**Strain along [100] under uniaxial stress required for a given density of Ag2PbP2O7 (P-1)**

Calculations with PBEsol in VASP 6.6.1 determine which strain along [100] under uniaxial stress brings the density of Ag2PbP2O7 (P-1) to 6.052 g/cm³, within 0.004 g/cm³. Runs are possible only at the following settings: -3, -2, -1 and 0 %.

Run 1 is made at 0 %. Result: 6.026 g/cm³. −2 % is chosen next because the value so far is too low and stretching a crystal usually lowers its density. It gives 6.082 g/cm³.

The last two runs define a straight line that meets the target at about −0.9 %. At −1 %, the nearest setting available, the result is 6.054 g/cm³. This meets the target of 6.052 g/cm³ within the tolerance, and the search is complete after three runs.

The table below lists all runs described above in the order in which they were carried out.

```
strain (%),density (g/cm³)
0,6.026
-2,6.082
-1,6.054
```